The task is to find the biaxial strain in the (001) plane at which GeO2 (P4_2/mnm) has a density of 5.66 g/cm³, to within 0.01 g/cm³. Calculations with PBE, run in SIESTA 5.4.2, are used for this. Calculations are available only at the following settings: -1.6, -0.8, 0, +0.8 and +1.6 %.

The search starts at 0 %. The result there is 5.79 g/cm³. The current value is too high, and stretching a crystal usually lowers its density. Accordingly, +1.6 % is chosen next. It gives 5.66 g/cm³. Since this value is within the tolerance, no further run is needed. In total, the search took two runs.